At which biaxial strain in the (11-20) plane does the in-plane stress of Os4Si3Ge (R3) reach 8.861 GPa, within 1.000 GPa? I answer this question with calculations using MACE-MPA-0 in MACE 0.3.16. The available data are limited to the settings -3, -1.5, +1.5 and +3 %.

The run at -1.5 %, with which I began, gives -4.934 GPa.

The value so far is too low. Since more stretching needs more tensile stress, I move to +3 %, which gives 9.552 GPa. The result falls within the tolerance, and two runs were enough to reach it.